**Finding the biaxial strain in its plane that gives SnO (single layer) a chosen maximum zone-centre phonon frequency without LO shift**

For SnO (single layer) we are looking for the biaxial strain in its plane that gives a maximum zone-centre phonon frequency without LO shift of 483.4 cm⁻¹, with a tolerance of 2.0 cm⁻¹. The calculations use PBEsol in VASP. The settings we can run are 0, +1, +2 and +4 %, and those are the only ones available to us.

A first run at 0 % gives 523.2 cm⁻¹. Since the first run sat at one end of the range and its value was already too high, there is only one direction left to go. So we move to +1 %, which gives 514.4 cm⁻¹. From the last two runs, a linear estimate says about +4.5 %. We go to +4 %, as close as we can get, and the result is 483.6 cm⁻¹. This result is close enough to the target of 483.4 cm⁻¹, which ends the search.